Crystals of four elements: identification of a crystal with a target transverse speed of sound

Which of 13 crystals of four elements has a transverse speed of sound of 2.802 km/s within 0.010 km/s? Candidates are calculated one after the other with MEAM in LAMMPS 22 Jul 2025. Values of volume per atom for each candidate, from earlier calculations, are listed below.

| candidate | structure | volume per atom (Å³) |
|---|---|---|
| MnFeCo3Ni3 | R-3m | 11.24 |
| MnFeCoNi2 | Pc | 11.44 |
| MnFeCo3Ni3 | P4mm | 11.23 |
| MnFe2CoNi8 | Pmm2 | 11.25 |
| Mn2FeCo2Ni7 | Pm | 11.27 |
| MnFeCoNi | P2/m | 11.49 |
| MnFeCo3Ni3 | P-4m2 | 11.26 |
| MnFeCoNi5 | Pmm2 | 11.27 |
| MnFe2Co2Ni7 | P-4m2 | 11.26 |
| MnFe2Co2Ni7 | P2/m | 11.25 |
| MnFe4Co6Ni5 | Fmmm | 11.31 |
| CrFe2Co2Ni7 | P-4m2 | 11.21 |
| Mn5Fe4Co6Ni | Fmmm | 11.54 |

The selection uses a trend from earlier results for crystals of four elements: where the volume per atom is larger, the transverse speed of sound is mostly lower.

Mn2FeCo2Ni7 is calculated first and gives 3.018 km/s.

Too high. Moving to a larger volume per atom, the next run is MnFeCoNi2 (volume per atom 11.44 Å³), with a result of 2.873 km/s.

From a straight line through the two most recent results, the target lies at a volume per atom of about 11.52 Å³. The next run is therefore Mn5Fe4Co6Ni (volume per atom 11.54 Å³), giving 2.764 km/s.

The linear estimate is a volume per atom of about 11.51 Å³. Among the candidates not yet calculated, MnFeCoNi is closest with 11.49 Å³. It gives 2.800 km/s.

The crystal therefore matches the target, and no further candidates are needed.